The search looked for a band gap of 0.572 eV, within 0.100 eV, among 10 crystals of space group Pm. Each candidate was calculated in turn in VASP 6.6.1 at the HSE06 level. The calculations used structures previously relaxed with r2SCAN. The mean atomic mass was already known for each candidate and is listed below.

```
candidate     mean atomic mass (u)
Mg2ZnNiO4                    29.58
TaNb3O10                     44.26
ZrHfSi2O8                    37.82
Sc3Al3GaBN8                  25.53
ZrTiSnPb3O9                  68.23
SiSn5N8                      52.41
AlGaIn2Sb4                  101.67
Cd2Ag4GeSnS8                 69.01
Si10GeSn                     39.35
AlIn7Sb2N6                   72.39
```

In earlier results for crystals of space group Pm, those with a higher mean atomic mass tended to have a smaller band gap. Candidates were chosen with this in mind. Si10GeSn was calculated first. Its band gap was 0.818 eV. The value lay above the target, so TaNb3O10, with a higher mean atomic mass (44.26 u), followed. It gave 4.006 eV. Against expectation, TaNb3O10 moved the result away from the target, showing that the mean atomic mass did not settle the matter. To bring the value down, AlGaIn2Sb4 was calculated next, its mean atomic mass being 101.67 u and thus higher. The result was 0.520 eV. The crystal therefore met the requirement, and the search stopped here.